The task is to find a share of In replaced by Al for In3P2N (Pm). At that share of In replaced by Al, the lattice parameter a should be 6.849 Å, within 0.040 Å. Calculations with MACE-MPA-0 in MACE answer this. The settings at which a calculation may be performed are restricted to 0, 33.3, 66.7, 83.3 and 100 %.

Start at 66.7 %. The result is 6.452 Å.

The value is too low. With one run, the direction is open. A second run at 0 % yields 6.933 Å.

The target lies between the results at 0 % and 66.7 %. So the next run is at 33.3 %, between them. It gives 6.727 Å.

The search ends without a match. 0 % and 33.3 % are neighbouring settings. Their results bracket 6.849 Å. Both miss the tolerance. 0 % comes closest, with 6.933 Å. Linear interpolation puts the target at about 14 %.

The table shows each run in turn. The first row is the first run made.

| share replaced (%) | a (Å) |
|---|---|
| 66.7 | 6.452 |
| 0 | 6.933 |
| 33.3 | 6.727 |